Tuning the density of Ti2TaNbRu4 (P4/mmm) by biaxial strain in the (001) plane

The question addressed here is at which biaxial strain in the (001) plane the density of Ti2TaNbRu4 (P4/mmm) comes to 10.74 g/cm³ within 0.01 g/cm³. Calculations with PBEsol in the unnamed plane-wave code provide the answer. Runs can be carried out at -1, 0, +1 and +2 %, and at no other setting.

A first calculation at 0 % yields 10.83 g/cm³.

Physical reasoning fixes the next step. The present value is too high, and stretching a crystal usually lowers its density, so the search continues with +2 %, giving 10.63 g/cm³.

A linear estimate from the last two results places the target near +0.9 %. The closest setting available, +1 %, yields 10.74 g/cm³.

The result therefore matches the target of 10.74 g/cm³ within the tolerance, and no further runs are needed.